The target is a heat capacity at 300 K of 26.1 J/(K·mol of atoms), with a tolerance of 0.3 J/(K·mol of atoms). The candidates are 14 crystals of space group P4/mmm. The heat capacity at 300 K comes from PET-OMAD-S calculations in UPET, one crystal at a time.

The table lists the mean nearest-neighbour distance of each candidate, taken from earlier calculations.

```json
[
  {"candidate": "VPd", "mean nearest-neighbour distance (Å)": 2.6497},
  {"candidate": "K2BrCl", "mean nearest-neighbour distance (Å)": 3.2040},
  {"candidate": "AuPd", "mean nearest-neighbour distance (Å)": 2.7888},
  {"candidate": "K4TeSe", "mean nearest-neighbour distance (Å)": 3.3621},
  {"candidate": "La2PSe", "mean nearest-neighbour distance (Å)": 2.9982},
  {"candidate": "ScAlN2", "mean nearest-neighbour distance (Å)": 2.1430},
  {"candidate": "CoRuSi2", "mean nearest-neighbour distance (Å)": 2.4315},
  {"candidate": "LuTiH4", "mean nearest-neighbour distance (Å)": 1.9594},
  {"candidate": "AlPt5P", "mean nearest-neighbour distance (Å)": 2.5203},
  {"candidate": "ZrAl", "mean nearest-neighbour distance (Å)": 2.9757},
  {"candidate": "Ba2TeSe", "mean nearest-neighbour distance (Å)": 3.3839},
  {"candidate": "TiTa3C4", "mean nearest-neighbour distance (Å)": 2.1677},
  {"candidate": "AuPt", "mean nearest-neighbour distance (Å)": 2.8087},
  {"candidate": "Y2PS", "mean nearest-neighbour distance (Å)": 2.7648}
]
```

The choice is guided by earlier results for crystals of space group P4/mmm. In these, a larger mean nearest-neighbour distance mostly comes with a higher heat capacity at 300 K.

The first candidate is La2PSe. Its heat capacity at 300 K comes out at 24.7 J/(K·mol of atoms). Too low. K2BrCl is chosen next for its larger mean nearest-neighbour distance of 3.2040 Å. The result is 26.0 J/(K·mol of atoms). The crystal meets the target. No further candidates are needed.